Which of 14 sheets that contain tungsten has a minimum direct gap of 0.920 eV, within 0.100 eV? We calculate the minimum direct gap with rVV10 in the unnamed plane-wave code, one candidate at a time.

From earlier calculations, the mean nearest-neighbour distance of each candidate is known:

| candidate | form | mean nearest-neighbour distance (Å) |
|---|---|---|
| W2Mo3Se7S3 | 2 layers | 2.504 |
| WMoTe2S2 | single layer | 2.543 |
| HfW2O8 | 2 layers | 1.812 |
| CrW2MoO12 | single layer | 1.750 |
| W2MoS6 | 2 layers | 2.436 |
| WMoO6 | single layer | 1.791 |
| Ag2WSe4 | 2 layers | 2.480 |
| WMoTe4 | single layer | 2.764 |
| ZnWO4 | single layer | 1.869 |
| WTeSe | turned 180°, Se over a hollow | 2.646 |
| WMoSe4 | 2 layers | 2.569 |
| WTe2 | 2 layers | 2.767 |
| WSe2 | 2 layers | 2.573 |
| WMoTe3S | single layer | 2.598 |

For sheets that contain tungsten, a larger mean nearest-neighbour distance mostly means a smaller minimum direct gap. We use this to choose the next candidate.

First candidate: WSe2. Result: 1.470 eV. Above the target. Next candidate: WMoTe4, with a larger mean nearest-neighbour distance of 2.764 Å. Result: 1.023 eV. The result is above the target. Next: a crystal with a larger mean nearest-neighbour distance, namely WTe2 (2.767 Å). Result: 0.970 eV. So the search ends with this crystal, close enough to 0.920 eV.